The question here is at which pressure the minimum direct gap of HfPbSO2 (P4/mmm) reaches 1.406 eV, within 0.010 eV. We answer it with SCAN calculations in VASP. The geometries were taken from an earlier relaxation with LDA. We were able to run the calculations at 0, 3, 6, 9 and 12 GPa, and at no other settings.

A first calculation at 6 GPa gives a value of 1.483 eV. The first value is too high. A run at 0 GPa is needed to establish the direction, and it gives 1.596 eV. Drawing a straight line through the two most recent points gives roughly 10.1 GPa for the target. The closest setting we can use is 9 GPa, and it yields 1.428 eV. That moved in the right direction, though not far enough. Continuing to 12 GPa gives 1.372 eV. The search ends without a setting inside the tolerance. The target of 1.406 eV falls between the results for 9 GPa and 12 GPa, which are adjacent among the available settings, yet both miss it. 9 GPa comes closest, with 1.428 eV. Interpolating linearly between the two gives an estimate of about 10.2 GPa.